Finding the biaxial strain in the (001) plane that gives Al3InAs2P2 (Pm) a chosen density

At which biaxial strain in the (001) plane does the density of Al3InAs2P2 (Pm) come to 3.546 g/cm³? The tolerance is 0.008 g/cm³. To answer this, I ran PBE calculations in VASP. We were limited to runs at 0, +0.8, +1.6 and +2.4 %.

The first run, at 0 %, gives 3.605 g/cm³. So far the result is too high. Since stretching a crystal usually lowers its density, the next setting should be +1.6 %. The run with +1.6 % gives 3.521 g/cm³. A linear estimate from the last two runs puts the target near +1.12 %. The closest setting I can use is +0.8 %. The result there is 3.562 g/cm³. Between +0.8 % and +1.6 % there is no further setting. The target of 3.546 g/cm³ lies between their two results. Still, both are outside the tolerance. Of the two, +0.8 % comes closest with 3.562 g/cm³. A linear estimate gives about +1.11 % for the target.